This search looks for the biaxial strain in the (0001) plane giving AlN (wurtzite) a volume per atom of 10.844 Å³, with a tolerance of 0.010 Å³. Each run is a PBE calculation in SIESTA 5.4.2. The set-up allows -0.5, 0, +0.5 and +1 % only, so any answer has to come from one of these.

Starting at 0 %, the result is 10.686 Å³.
+1 % was chosen next because stretching a crystal usually gives it more volume and the last value was too low. It comes out at 10.844 Å³.
Inside the tolerance, so no further runs are needed. Two runs in all.